**Tuning the minimum direct gap of V2MoO8 (Cmm2) by strain along [100] under uniaxial stress**

We search for the strain along [100] under uniaxial stress that brings the minimum direct gap of V2MoO8 (Cmm2) to 2.676 eV within 0.009 eV, using DD-r2SCANH in VASP 6.6.1. The structures come from a prior relaxation with r2SCAN. Runs are available at -1.5, -0.75, 0, +0.75 and +1.5 % and at no other setting.

The search begins at 0 %, which gives 2.764 eV.

This is too high, and one run does not show which way to go, so we try +1.5 % next. It gives 2.681 eV. With this the search reaches 2.676 eV within the tolerance and stops.